This search looked for a formation energy of −0.4920 eV/atom, within 0.0600 eV/atom, among 12 crystals of space group P2/m. The formation energy was computed candidate by candidate with r2SCAN in VASP 6.6.1. Values of volume per atom for all candidates were available from earlier calculations and are tabulated below.

```
candidate    volume per atom (Å³)
Si5Sn                       22.18
Ta2Mo2CN                    13.01
Ta2S5                       24.63
TiMo3N4                      9.91
InCuAu2Sn4                  23.35
Sc5InN6                     11.68
WMo3                        15.77
CuAu3Sn2Sb2                 22.35
Cd3TeSe2                    24.94
HfTaC2                      11.71
Y2Sc2AlInN6                 12.33
Mg2ZnCd3Se6                 22.17
```

For crystals of space group P2/m, earlier results indicated that the formation energy was mostly higher when the volume per atom was larger. Candidates were picked on that basis.

Candidate 1, InCuAu2Sn4, gave a formation energy of −0.0370 eV/atom. Too high. A smaller volume per atom was sought, and WMo3, at 15.77 Å³, gave −0.0027 eV/atom. For WMo3, the value went the wrong way despite the rule of thumb. The volume per atom alone did not decide the outcome, and the search went on. Since the value exceeded the target, Sc5InN6 was chosen for its smaller volume per atom of 11.68 Å³. Its result was −1.8189 eV/atom. A straight line through the two latest results set the target near a volume per atom of 14.67 Å³, so Ta2Mo2CN, at 13.01 Å³, was calculated next. It gave −0.5248 eV/atom. The match was found here, after four runs.